Mg2SiO4 (Pnma): adjusting strain along [100] under uniaxial stress to reach a set effective hole mass

To find the strain along [100] under uniaxial stress at which the effective hole mass of Mg2SiO4 (Pnma) comes to 1.98 mₑ within 0.01 mₑ, we ran PBEsol calculations in VASP 6.6.1. The possible settings were -4.5, -3, -1.5 and 0 %, and runs were restricted to these.

At 0 %, the first calculation gave 2.10 mₑ.

After the first run at the end of the range gave too high a value, the only settings left were on one side of it. We ran -1.5 % next. The result was 2.06 mₑ.

The last two runs, joined by a straight line, pointed to about -4.5 %. The next run was at -4.5 %, the nearest available setting, and gave 1.94 mₑ.

A straight line through the last two runs reached the target at about -3.5 %. The nearest available setting was -3 %, which gave 1.98 mₑ.

The value was within the tolerance, so we stopped after four runs.